Screening crystals of space group Fmm2 by shear modulus

Task: among 14 crystals of space group Fmm2, find one with a shear modulus of 8.19 GPa to within 1.00 GPa. Candidates are calculated one after another with r2SCAN in the unnamed plane-wave code. Each candidate's formation energy is known from previous calculations and listed below.

| candidate | formation energy (eV/atom) |
|---|---|
| SiSn3 | 0.18 |
| Zn3CdTe2Se2 | -0.67 |
| GaIn3Sb2As2 | -0.29 |
| ZnCd3Te2Se2 | -0.65 |
| Si3Sn | 0.21 |
| ZnCu2SnSe2S2 | -0.52 |
| K3PSe2S2 | -1.10 |
| Na3PSe2S2 | -0.99 |
| ZnCu2PbSe2S2 | -0.45 |
| AlGaIn2As2P2 | -0.46 |
| Ga3InSb2As2 | -0.30 |
| TiZnCu2Se2S2 | -0.82 |
| Si9GeSn2 | 0.18 |
| Si9Ge2Sn | 0.15 |

Earlier work on crystals of space group Fmm2 suggests a rule of thumb: where the formation energy is higher, the shear modulus is mostly higher too. We follow it here.

Run 1 is Zn3CdTe2Se2, and the shear modulus comes out as 23.08 GPa. Since the value exceeds the target, the next candidate is K3PSe2S2, whose formation energy is lower at -1.10 eV/atom. Its result is 7.84 GPa. This is the crystal we were looking for, found after two runs.